**Tuning the band gap of Na3LiS4 (P-3m1) by biaxial strain in the (0001) plane**

This search determines the biaxial strain in the (0001) plane that gives Na3LiS4 (P-3m1) a band gap of 1.09 eV within 0.01 eV. Each run is a PBEsol calculation in GPAW 26.7.0. Only the following settings can be computed: -2.4, -1.2, 0, +1.2 and +2.4 %.

The initial run is at 0 %. It gives 1.21 eV. This is above the target, and one run does not show which direction lowers it, so a second run is made at -1.2 %. It gives 1.15 eV. A straight line through the last two runs reaches the target at about -2.4 %. The nearest available setting is -2.4 %, which gives 1.09 eV. This meets the target within the tolerance. The search ends after three runs.